# Which of the crystals that contain germanium has the band gap we need

This search covers 11 crystals that contain germanium and looks for a band gap of 0.633 eV within 0.100 eV, using mBJ as implemented in VASP 6.6.1 for one candidate after another. The crystal structures were relaxed beforehand with r2SCAN, not with the method used for these values.

Below is the mean atomic mass of each candidate, known before the search starts.

```
candidate             mean atomic mass (u)
Si5GeN8 (R-3m)                          23
HfSiGeSnO8 (I-4m2)                      44
Si3Ge (P2/m)                            39
Si5Ge2PbC4 (R3)                         45
SiGe2Sn (Cm)                            73
ZrTi2Ge3O9 (P4/mmm)                     37
YGe3H3O6 (R3m)                          31
Zn2SiGeP4 (Pc)                          44
ZnGeAsP (I2_12_12_1)                    61
Si5Ge2SnC4 (R3)                         38
SrGeH2O4 (I-42d)                        28
```

A useful guide for crystals that contain germanium: in earlier results, a higher mean atomic mass mostly came with a smaller band gap. We choose candidates with this in mind.

We start with Si3Ge, which gives 1.143 eV.

That is too high, so next we take a crystal with a higher mean atomic mass: HfSiGeSnO8, whose mean atomic mass is 44 u. It gives 2.711 eV.

The result for HfSiGeSnO8 moved away from the target, against the rule of thumb, so the mean atomic mass is not all that counts. We carry on with the search. To bring the value down we choose a higher mean atomic mass: ZnGeAsP has 61 u and gives 1.619 eV.

The result is above the target. We move to a higher mean atomic mass and pick SiGe2Sn (73 u), which gives 0.578 eV.

This is within the tolerance, so the search ends with this crystal after four runs.